### Screening of films that contain phosphorus for a target electron affinity

Among 12 films that contain phosphorus, a crystal with an electron affinity of 1.79 eV, within 0.08 eV, is sought. Candidates are calculated one after the other with LAK in VASP. The structures used here had been relaxed beforehand with PBEsol.

For each candidate, the band gap has been determined in earlier calculations. These values are collected in the table below.

```
candidate          crystal structure                     film  band gap (eV)
InP(110)                           –    8 Å, P at the surface            1.8
Al6SbAs2P3(100)                   C2                    6.0 Å            0.4
NaZnP(100)                    P4/nmm                   12.0 Å            1.4
Al5Sb3P2(11-20)                    –   11 Å, P at the surface            1.8
AlIn2P3(010)                    Imm2                   18.2 Å            1.8
AlIn4P5(11-20)                   R3m                    8.2 Å            1.9
Na2PS3(110)                     C2/m                   11.1 Å            3.5
Be3Si3SbP5(11-20)                  –  11 Å, Sb at the surface            0.6
B2PN(11-20)                      R3m                    8.7 Å            0.7
Ga2InSb2P(100)                 I-4m2                    8.5 Å            0.5
AlIn2Sb2P(010)                  Imm2                   11.0 Å            0.6
AlGaSbP(11-20)                  P3m1                    8.2 Å            1.6
```

Earlier results for films that contain phosphorus show that those with a larger band gap mostly have a smaller electron affinity. This trend is used to guide the choice of candidates.

A first calculation was made for AlIn2P3(010), giving 3.86 eV. That is too high, so the next candidate should have a larger band gap: Na2PS3(110), with a band gap of 3.5 eV. It gives 1.83 eV. With this result, the crystal sought is identified, and the search is stopped.